Target for Rb2S (antifluorite): band gap of 1.884 eV, tolerance 0.020 eV. The setting varied is pressure. Calculations use optB88-vdW in SIESTA. The available settings are 0, 1.5, 3 and 6 GPa, and no others can be run.

Starting at 6 GPa: 2.329 eV. Too high on the first run, which already used an extreme setting. The search can only continue on the opposite side. 3 GPa gives 2.150 eV. A straight line through the last two runs reaches the target near −1.5 GPa. Nearest available setting 0 GPa gives 1.897 eV. That meets the target of 1.884 eV within tolerance. Search closed after three runs.

Runs so far, in the order they were carried out:

\begin{tabular}{lr}
\hline
pressure (GPa) & band gap (eV) \\
\hline
6 & 2.329 \\
3 & 2.150 \\
0 & 1.897 \\
\hline
\end{tabular}